## CdO (zinc blende): choosing the share of Cd replaced by Mg to reach a target band gap

We want to find the share of Cd replaced by Mg at which CdO (zinc blende) has a band gap of 3.46 eV, give or take 0.20 eV. The runs use PBEsol in Elk 10.4.9. For this question the available settings are 0, 25, 50, 75 and 100 %. Intermediate values cannot be run.

Our starting point is 0 %, which gives 0.00 eV. Since the first run, at the very edge of the range, fell short of the target, the search could only move one way. The run at 25 % followed and returned 0.41 eV. The result moved toward the target without reaching it. Going further, to 50 %, gives 1.00 eV. Still short of the target, though the direction is right. A run at 75 % gives 2.03 eV. We need to go further in the same direction, and 100 % gives 3.47 eV. That is close enough to the target of 3.46 eV, and the search stops after five runs. An interpolation between the runs suggests that exactly 3.46 eV lies at about 99.8 %.